This page tracks a search: what share of In replaced by Al brings the mean nearest-neighbour distance of GaInAs2 (R3m) to 2.462 Å, to within 0.003 Å? The calculations use MACE-MPA-0+D3(BJ) in MACE. We pick the answer from 0, 33.3, 66.7 and 100 %, because those are the only settings we can run.

Starting at 33.3 %, we obtain 2.482 Å. This is too high, and one run does not show which way to go, so we try 100 % next. It gives 2.453 Å.

A straight line through the last two runs reaches the target at about 79 %. The nearest available setting is 66.7 %, which gives 2.464 Å. That is close enough to the target of 2.462 Å, and the search ends.